The question is at which strain along [100] under uniaxial stress the volume per atom of ZrTiPb2O6 (P4mm) reaches 14.826 Å³, within 0.030 Å³. I approached it with MACE-MPA-0 calculations in MACE. Calculations can only be run at the following settings: -1, 0, +1 and +2 %.

At 0 %, the calculation gives 14.309 Å³.

Because the result is too low and the trend is not yet known, I ran a second calculation at -1 %. The result was 14.829 Å³.

The result is within the tolerance, which ends the search after two runs.

If one interpolates between the runs, a value of exactly 14.826 Å³ corresponds to about -0.99 %.